A screen of crystals of space group C2/m that contain oxygen by volume per atom

We look for a crystal with a volume per atom of 9.47 Å³, allowing 0.20 Å³, among 14 crystals of space group C2/m that contain oxygen. One candidate at a time is calculated with r2SCAN+rVV10 in the unnamed plane-wave code.

The mean atomic mass of each candidate is already known and is listed in the table below.

| candidate | mean atomic mass (u) |
|---|---|
| HfSn3O8 | 55 |
| LiNbO3 | 30 |
| SrW2O6 | 61 |
| Nb2O5 | 38 |
| H4C9N2O | 10 |
| Li2TaNbO6 | 38 |
| Al2O3 | 20 |
| LuNbO4 | 55 |
| Ti3Pb2O8 | 53 |
| AlWO4 | 46 |
| V2Mn2O7 | 29 |
| In2Ge2O7 | 44 |
| YNbO4 | 41 |
| Sr4MnCuO6 | 47 |

To choose among the candidates, we use what earlier results for crystals of space group C2/m that contain oxygen show: a higher mean atomic mass mostly comes with a larger volume per atom.

1. The search starts with Nb2O5, which gives 13.92 Å³.
2. The value is too high. A lower mean atomic mass should help, so Al2O3 (20 u) is next. Its result is 9.33 Å³.

The search ends with this crystal, after two runs.